The task: find the strain along [010] under uniaxial stress at which HfTaSi (Amm2) has a uniaxial stress of 1.55 GPa, give or take 0.20 GPa. Calculations with CHGNet 0.3.0, run in the chgnet package, will answer it. In this tutorial, the only settings we can run are -3, -1.5, +1.5 and +3 %.

Starting at −3 %, the result is −2.12 GPa. So far the value is too low. Since more stretching needs more tensile stress, the next setting should lie on the side this points to, so we try −1.5 %. It gives −0.95 GPa. A straight line through the last two runs reaches the target at about +1.7 %. The nearest available setting is +1.5 %, which gives 1.12 GPa. That moved toward the target but fell short. The next run is at +3 %, further along, and gives 2.28 GPa. No setting gives a result within the tolerance. The two neighbours +1.5 % and +3 % have results on either side of the target of 1.55 GPa, and +1.5 % is the closer of them with 1.12 GPa. A straight line between the two results would meet the target at about +2.1 %.